### Looking through crystals of space group P4/mmm for a given band gap

The question is which of 11 crystals of space group P4/mmm has a band gap of 8.651 eV, within 0.200 eV. The band gap is calculated for one candidate at a time with HSE06@PBE in GPAW. Before these calculations, all structures were relaxed with PBEsol. The mean atomic mass of each candidate is already known and is listed below.

| candidate | mean atomic mass (u) |
|---|---|
| CaHfAl2O6 | 37 |
| CsRbPb2Cl6 | 85 |
| SrHfAl2O6 | 42 |
| SrCdF4 | 46 |
| ZrSnPb2O6 | 72 |
| CsRbSn2I6 | 122 |
| BaHfAl2O6 | 47 |
| CaMgF4 | 23 |
| Tl2BrCl | 131 |
| Sr2NbInO6 | 48 |
| LiTl2BiCl6 | 84 |

For crystals of space group P4/mmm, earlier results suggest that a higher mean atomic mass mostly goes with a smaller band gap, and the choice of candidates follows this.

The calculation for BaHfAl2O6, the first candidate, gives 3.849 eV. Below target. The next choice is CaMgF4, with a lower mean atomic mass of 23 u, giving 8.584 eV. So this is the crystal that fits the target of 8.651 eV. The search ends after two runs.